The task in this entry is to find the pressure at which the lattice parameter a of Ba2Hf2SO5 (Pmmm) comes to 4.1253 Å, with a tolerance of 0.0040 Å. I use PBE in VASP. The available settings are limited to 0, 3, 6, 9 and 12 GPa. No other settings can be run.

A first calculation at 0 GPa yields 4.1704 Å. The value so far is too high. Since pressure usually shortens the lattice parameters, I move to 6 GPa, which gives 4.1243 Å. This meets the target of 4.1253 Å within the tolerance, so no further run is needed.